This section searches for the strain along a shortest lattice vector under uniaxial stress that brings the electron affinity of HfS2 (single layer) to 5.140 eV, within 0.004 eV. All runs use PBE in ABINIT. We can only run the calculations at -2, -1, 0, +1 and +2 %.

We begin with a run at +1 %, which gives 5.068 eV. We are below the target but cannot yet tell which way to go, so we run at 0 % as well. This gives 5.083 eV. The last step goes in the right direction but not far enough, so we move on to -1 %. This gives 5.110 eV. From a linear estimate based on the last two runs, we expect the target near -2.1 %. We run at -2 %, the closest available setting, and obtain 5.140 eV. This lies within the tolerance of the target, so the search ends after four runs.